# Which of the crystals of two elements has the required band gap

Among 10 crystals of two elements, which has a band gap of 5.217 eV, within 0.200 eV? We calculate the band gap for one candidate after another with PBE+D3(BJ) in Quantum ESPRESSO 7.5. All structures had been relaxed with PBE before these calculations were made. The candidates and their known mean atomic masses:

| candidate | mean atomic mass (u) |
|---|---|
| AlIn (P4/mmm) | 70.90 |
| AlN (zinc blende) | 20.49 |
| RbO3 (I4/mcm) | 33.37 |
| SiO2 (rutile) | 20.03 |
| SnO2 (I-42d) | 50.24 |
| Si3C (R3m) | 24.07 |
| InAs (Pmmn) | 94.87 |
| Al2O3 (R-3) | 20.39 |
| CdTe (zinc blende) | 120.00 |
| SiO2 (C2) | 20.03 |

For crystals of two elements, earlier results indicate that the band gap is mostly smaller where the mean atomic mass is higher. The choice of candidates follows this trend.

For CdTe, the first candidate, the calculation gives 0.579 eV. The result falls short of the target. We therefore choose AlIn, whose mean atomic mass is lower (70.90 u), and obtain 0.000 eV. The result for AlIn moved away from the target, against the rule of thumb. The mean atomic mass is therefore not the only factor. The search continues. Being too low, the value calls for a lower mean atomic mass. For SiO2 (rutile), with 20.03 u, the result is 5.082 eV. The search therefore ends with this crystal.